Search over biaxial strain in the (11-20) plane for a given mean nearest-neighbour distance of ZrHfAl4C5 (R3m)

The question is at which biaxial strain in the (11-20) plane the mean nearest-neighbour distance of ZrHfAl4C5 (R3m) comes to 2.063 Å, within 0.002 Å. The runs use SevenNet-l3i5 in SevenNet 0.13.0. Calculations can be done at -3, -2, -1 and 0 % and at no other setting.

The search starts at 0 %. The result is 2.092 Å.

The value so far is too high. Since stretching a crystal usually moves its atoms apart, the next setting is −2 %. It gives 2.062 Å.

The result is close enough to the target. No further run is needed.

Interpolation between the runs puts exactly 2.063 Å at about −1.93 %.